## Searching crystals that contain potassium for a target minimum direct gap

This search covers 10 crystals that contain potassium. The goal is a minimum direct gap of 3.84 eV, within 0.08 eV. Each candidate is calculated in turn with PBEsol in the unnamed code. The table below lists the formation energy of each candidate. These values come from earlier calculations.

| candidate | formation energy (eV/atom) |
|---|---|
| KNbO3 (R3m) | -2.601 |
| K5AgTe3 (P-62m) | -0.759 |
| KZnInH6 (P-6m2) | 0.196 |
| K5AgSe3 (P-62m) | -0.831 |
| KLuZnH6 (P3m1) | -0.166 |
| KBi4IO6 (P6/mmm) | -1.139 |
| KTlPb2I6 (P4/mmm) | -0.832 |
| K4HfCS6 (Imm2) | -0.959 |
| K4CdP2 (R-3m) | -0.338 |
| KScZr2O6 (Amm2) | -3.098 |

The choice of candidate relies on earlier results for crystals that contain potassium. In those results, the minimum direct gap is mostly smaller where the formation energy is higher.

1. First, K5AgTe3 is calculated. It gives 1.18 eV.
2. This is too low. So a crystal with a lower formation energy is next: KScZr2O6, with -3.098 eV/atom. It gives 3.80 eV.

The result is within the tolerance of the target. This crystal is the answer, found after two runs.